The question is at which pressure the density of GeBiSbTe4 (R-3m) reaches 7.67 g/cm³, within 0.05 g/cm³. Calculations with LDA in CP2K 2026.2 answer it. Runs are available only at 0, 2, 4 and 8 GPa.

The first run, at 2 GPa, gives 7.43 g/cm³.

The result so far is too low. Since pressure raises the density, the next setting is 4 GPa. It gives 7.68 g/cm³. This is within the tolerance. The search ends here.